### Candidates from crystals that contain lead with a required effective hole mass

Which of 12 crystals that contain lead has an effective hole mass of 1.814 mₑ, within 0.060 mₑ? To find out, we calculate the effective hole mass of one candidate after another with rev-vdW-DF2 in Quantum ESPRESSO. Previous calculations have established the minimum direct gap of each candidate. These values are collected here.

| candidate | structure | minimum direct gap (eV) |
|---|---|---|
| PbZrO3 | P4mm | 2.630 |
| SnPb3I8 | P3m1 | 1.943 |
| PbSnS2 | R3m | 0.897 |
| CaPbCl4 | P4/nmm | 3.286 |
| CdPbSeS | R3m | 1.228 |
| SrPbSbI | R3m | 1.354 |
| CdPb2Br6 | P3m1 | 2.202 |
| SnPbCl4 | R-3m | 2.654 |
| SnPbSeS | P3m1 | 0.711 |
| CdPbSe2 | P3m1 | 1.061 |
| SnPbO2 | P4/nmm | 1.656 |
| SrPbAsI | R3m | 1.519 |

The choice of candidates is guided by earlier results for crystals that contain lead, in which a larger minimum direct gap mostly came with a larger effective hole mass. The first candidate is CdPb2Br6, and its effective hole mass comes out as 1.048 mₑ. This is too low, so a crystal with a larger minimum direct gap is next: CaPbCl4, whose minimum direct gap is 3.286 eV. It gives 1.843 mₑ. It matches the target of 1.814 mₑ within the tolerance, and the search stops after two runs.